Which of 15 crystals of space group Cm has a formation energy of -0.75 eV/atom, within 0.05 eV/atom? We calculate the formation energy for one candidate at a time with rev-vdW-DF2 in Quantum ESPRESSO. The following table lists the volume per atom for each candidate, taken from earlier calculations.

| candidate | volume per atom (Å³) |
|---|---|
| Ga5InTe6 | 31.291 |
| W3SeS5 | 18.458 |
| ZrHfSe3S | 24.561 |
| Ge2Sb4Te7Se | 30.484 |
| TaWTe2S2 | 21.999 |
| Ge8Te3SeS4 | 24.195 |
| Mo4Te5Se2S | 23.378 |
| CdPbS2 | 23.931 |
| PbTe3S | 31.840 |
| Al3AsSeS2 | 20.832 |
| TiPt2SnSe6S2 | 22.508 |
| Hf2TeSeS2 | 24.974 |
| ReMoTe4 | 25.965 |
| WMoTeS3 | 19.934 |
| WMoTe4 | 25.778 |

The choice follows a trend in earlier results for crystals of space group Cm: where the volume per atom is larger, the formation energy is mostly higher as well.

1. The first candidate is Al3AsSeS2, with a formation energy of -0.42 eV/atom.
2. Since the value is too high, the next choice is W3SeS5, with a smaller volume per atom of 18.458 Å³. The calculation returns -0.90 eV/atom.
3. From a straight line through the two latest points, the target lies at a volume per atom of about 19.200 Å³. Among the rest, WMoTeS3 with 19.934 Å³ is closest. It returns -0.76 eV/atom.

This meets the target of -0.75 eV/atom, and the search stops after three runs.